**Screening films that contain vanadium by surface energy**

The surface energy of 8 films that contain vanadium is not yet known. One with 3.20 J/m², within 0.10 J/m², is wanted. They are calculated one at a time with r2SCAN+rVV10 in the unnamed code. The mean nearest-neighbour distance of each candidate is known from earlier calculations. The table lists it.

```
candidate   crystal structure    film  mean nearest-neighbour distance (Å)
NbVO5(010)                 Cm   5.5 Å                               1.7345
MgVO3(010)               Cmcm   5.1 Å                               1.8137
V8N(100)             P4_2/mnm  17.2 Å                               2.1945
LuVO4(110)           I4_1/amd  10.0 Å                               1.7884
YVO4(101)              I4_1/a  13.7 Å                               1.8036
BiVO4(100)             P4/nbm   5.6 Å                               1.7988
TaVO5(010)             P2_1/m   3.7 Å                               1.7511
VCoCu(010)               Imm2  14.0 Å                               2.4408
```

Earlier results for films that contain vanadium show that a larger mean nearest-neighbour distance mostly goes with a higher surface energy. This guides the choice among the candidates. MgVO3(010) goes first and gives 0.98 J/m². The result is below the target, so a crystal with a larger mean nearest-neighbour distance comes next. This is V8N(100), with 2.1945 Å. Its result is 3.21 J/m². Its value meets the target of 3.20 J/m². This is the crystal that was looked for.